The target is a lattice parameter a of 7.085 Å for Pd4SiGe (P-6), to within 0.080 Å. The setting varied is share of Ge replaced by Zr, and each run uses r2SCAN in VASP. Runs exist for 0, 33.3, 66.7 and 100 % only.

The first run, at 33.3 %, gives 6.853 Å. Since one run cannot show the direction, a second is made at 100 % after this low value. It returns 7.272 Å. A straight line through the last two runs reaches the target at about 70 %. The nearest available setting is 66.7 %, which gives 7.268 Å. Settings 33.3 % and 66.7 % sit next to each other, and their results enclose 7.085 Å without either falling within the tolerance. Closest is 66.7 %, giving 7.268 Å. A linear estimate puts the target at about 52 %.